Among 10 films with (001) faces, one with an electron affinity of 3.31 eV to within 0.10 eV is sought. Each candidate in turn is calculated with HISS in the unnamed code. The crystal structures had been relaxed beforehand with HSE06. From earlier calculations, the band gaps of the candidates are as follows.

```
candidate,crystal structure,film,band gap (eV)
Ba2CuP2O8(001),C2/m,19.8 Å,4.7
GeN2(001),Pa-3,9.4 Å,2.9
SrGeF6(001),Fm-3m,12.6 Å,9.4
ScVO4(001),I4_1/a,5.3 Å,5.5
Ag2SeO4(001),Fddd,12.5 Å,3.5
Ca2PN3(001),Cmce,5.6 Å,3.6
GaBiO3(001),Pcca,14.9 Å,3.5
BaMoO4(001),I4_1/a,6.3 Å,6.4
Bi2SO2(001),Pnnm,5.7 Å,1.3
BaTiS4(001),C2/c,8.3 Å,2.7
```

Since earlier results for films with (001) faces mostly pair a larger band gap with a smaller electron affinity, the candidates are chosen accordingly. For Ca2PN3(001), the first candidate, the calculated electron affinity is 1.41 eV. To raise the value, a crystal with a smaller band gap is needed. Bi2SO2(001), with 1.3 eV, gives 4.46 eV. A straight line through the last two results puts the target at a band gap of about 2.2 eV. Among the crystals left, BaTiS4(001) comes nearest, with 2.7 eV, and it gives 3.33 eV. This crystal is therefore the one sought, and the search ends.